Finding the strain along [001] under uniaxial stress that gives Fe3Co3Ni5Pt (Pm) a desired volume per atom

The question addressed here is at which strain along [001] under uniaxial stress the volume per atom of Fe3Co3Ni5Pt (Pm) reaches 11.580 Å³, within 0.008 Å³, and it is answered by PET-OMat-S calculations in UPET. Calculations are available only at -2.4, -1.2, 0, +1.2 and +2.4 %, so the answer can be given only in terms of these settings.

The first run, at 0 %, gives 11.491 Å³. It is established that stretching a crystal usually gives it more volume. As the value found up to this point is too low, the search continued at +1.2 %, where the calculation gave 11.533 Å³.

Drawing a straight line through the two most recent runs places the target at roughly +2.5 %, so the next run is made at the nearest available setting, +2.4 %, and gives 11.578 Å³. The result is thus within the tolerance, which concludes the search after three runs.